# Worked exercise: searching point defects in crystals that contain niobium for a given change in volume per atom

The task is to find, among 11 point defects in crystals that contain niobium, a crystal with a change in volume per atom of 4.234 %, within 0.200 %. The change in volume per atom is computed for one candidate after another, using optB88-vdW in CP2K 2026.2.

Earlier calculations provide one number per candidate, the distance to the site's neighbours. The table shows them.

```
candidate,crystal structure,defect,mean distance to neighbours (Å)
Nb2AlMo2C3,P6_3/mmc,25% W,2.097
NbSe2,CdI2 type,11.1% Bi,2.835
NbWTe2S2,P-6m2,"Re-doped, cell of 24 atoms",2.454
Nb2WMoS8,Pmm2,"In-doped, cell of 24 atoms",2.603
TaNbTe2SeS,P3m1,"N-doped, cell of 36 atoms",2.048
NbWSe4,P-6m2,25% P,2.424
Nb,bcc,12.5% Ba,2.946
NbSn2Se3S3,P3m1,"Cl-doped, cell of 36 atoms",2.809
NbW2MoS8,P-6m2,12.5% Sb,3.038
YNbNi2Sn2,R3m,"Ba-doped, cell of 24 atoms",3.171
TaNbC2,R-3m,"W-doped, cell of 28 atoms",2.232
```

Earlier results give us a guide for point defects in crystals that contain niobium. The distance to the site's neighbours and the change in volume per atom mostly rise together in them. So a larger distance to the site's neighbours points to a larger change in volume per atom.

1. Step 1: calculate N-doped TaNbTe2SeS. The result is -0.722 %.
2. That value is too low. A larger distance to the site's neighbours should help, so we try In-doped Nb2WMoS8 (2.603 Å). The result is 2.604 %.
3. We draw a straight line through the last two results. It reaches the target near a distance to the site's neighbours of 2.875 Å. The closest candidate left is NbSe2 with 11.1% Bi (2.835 Å), which gives 4.216 %.

That is close enough to 4.234 %. This crystal is our answer.